## A prescribed density for HfTi3N2 (Amm2) and the biaxial strain in the (010) plane required to reach it

The biaxial strain in the (010) plane at which the density of HfTi3N2 (Amm2) attains 7.463 g/cm³, to within 0.008 g/cm³, is to be determined. For this purpose, calculations are carried out with PBEsol using VASP 6.6.1. The settings open to calculation are restricted to -0.5, 0, +0.5 and +1 %.

A first calculation is made at 0 %, giving 7.570 g/cm³. Because the current result is too high and stretching a crystal usually lowers its density, the search proceeds to +1 %. The value found there is 7.461 g/cm³. The deviation from the target of 7.463 g/cm³ is within the tolerance, so the search stops here, after two runs in all. Interpolated between the runs, the setting for exactly 7.463 g/cm³ is about +0.982 %.